Candidates for a target longitudinal speed of sound among crystals that contain calcium

The search covers 12 crystals that contain calcium. Target: a longitudinal speed of sound of 5.41 km/s, tolerance 0.20 km/s. Each candidate is calculated separately with PBEsol in Quantum ESPRESSO 7.5. Mean nearest-neighbour distance for each candidate, from earlier calculations:

| candidate | structure | mean nearest-neighbour distance (Å) |
|---|---|---|
| CaMgAsBr | Pmm2 | 2.6728 |
| Ca2MgSe3 | Immm | 2.8182 |
| CaMgGe | half-Heusler | 2.9053 |
| CaAl2Se4 | I-4 | 2.4701 |
| Ca2SO | P4/mmm | 2.6394 |
| Sr2CaO3 | P-3m1 | 2.4863 |
| CaMgC2O6 | R-3 | 1.4777 |
| CaFe2As2 | I4/mmm | 2.4503 |
| CaIF | P4/nmm | 2.6453 |
| SrCa3Te4 | Pm-3m | 3.1902 |
| Ca6SiGeN2 | Fm-3m | 2.5710 |
| CaCdC2O6 | R-3 | 1.4978 |

The choice of candidate follows a trend seen in earlier results for crystals that contain calcium. There, a larger mean nearest-neighbour distance mostly comes with a lower longitudinal speed of sound. Starting with CaIF, the calculated longitudinal speed of sound is 2.98 km/s. To raise the value, a crystal with a smaller mean nearest-neighbour distance is taken: CaMgC2O6, at 1.4777 Å. Its result is 7.36 km/s. The last value is too high. Moving to a larger mean nearest-neighbour distance, the next candidate is CaFe2As2, with 2.4503 Å. It gives 5.54 km/s. This crystal satisfies the requirement, so no further candidates are checked. Total: three runs.